The target is an ionisation energy of 5.029 eV, within 0.040 eV, among 8 films with (11-20) faces that contain tellurium. Calculations with r2SCAN+rVV10 in the unnamed plane-wave code were done for one candidate at a time. The band gap of each candidate is already known from earlier calculations and is listed in the table below.

```
candidate	crystal structure	film	band gap (eV)
Zn4TeSe2S(11-20)	P3m1	10.0 Å	2.15
Sc2Tl5Bi3Te10(11-20)	–	11 Å, Sc at the surface	0.70
Pb5Te3Se2(11-20)	R-3m	8.9 Å	1.19
Lu2Tl5Bi3Te10(11-20)	–	11 Å, Lu at the surface	0.65
HgZnTe2(11-20)	R3m	11.3 Å	1.23
BeCdTeSe(11-20)	P3m1	12.5 Å	2.05
ZnInAsTe(11-20)	R3m	4.3 Å	1.96
MgZn2Te3(11-20)	P3m1	8.9 Å	2.53
```

Earlier results for films with (11-20) faces that contain tellurium show that those with a larger band gap mostly have a higher ionisation energy, and this was used to guide the choice of candidates.

1. The calculation for Lu2Tl5Bi3Te10(11-20), the first candidate, gives 4.645 eV.
2. As this is too low, a crystal with a larger band gap was needed, and HgZnTe2(11-20), at 1.23 eV, gives 5.235 eV.
3. Based on a straight line through the last two results, the band gap needed is about 1.03 eV. The closest remaining candidate is Pb5Te3Se2(11-20) (1.19 eV), giving 4.898 eV.

The closest result obtained was 4.898 eV, for Pb5Te3Se2(11-20). According to the trend in the results and the guiding rule, a band gap between 1.19 eV and 1.23 eV would be needed, but no candidate left to try had a value in that range, and so the search was brought to an end at this point.